**Transverse speed of sound of crystals of space group Pmm2: search for a target value**

Which of 15 crystals of space group Pmm2 has a transverse speed of sound of 2.756 km/s within 0.040 km/s? Candidates are calculated one after the other with EAM in LAMMPS.

For all candidates the mean atomic mass is available in advance:

```
candidate,mean atomic mass (u)
Co4NiCu5Pt2,83.5
Co3Ni2Pd3,76.7
FeCo2Ni,58.1
FeCo2Pd,70.0
Cu4AuPd3,96.3
Fe3CoNi4Pt4,103.5
Co4Ni3Cu5,60.8
Co6NiPd,64.8
FeCoNiPt,92.1
Fe3Co4Ni4Pt,69.4
NiPd2Pt,116.7
Fe5Ni4AgPt2,84.3
Fe3CoNi5Pt3,92.1
Fe3Co5,57.8
FeCo2Pt,92.2
```

Earlier results show that transverse speeds of sound of crystals of space group Pmm2 mostly fall as their mean atomic masses rise. The choice of candidates follows this.

Starting with Fe3CoNi4Pt4, the result is 1.894 km/s. Too low. Moving to a lower mean atomic mass, the next run is Co4Ni3Cu5 (mean atomic mass 60.8 u), with a result of 2.679 km/s. Since the value is below the target, Fe3Co5 is chosen next for its lower mean atomic mass of 57.8 u. It yields 2.763 km/s. This crystal is the one sought, and the search ends.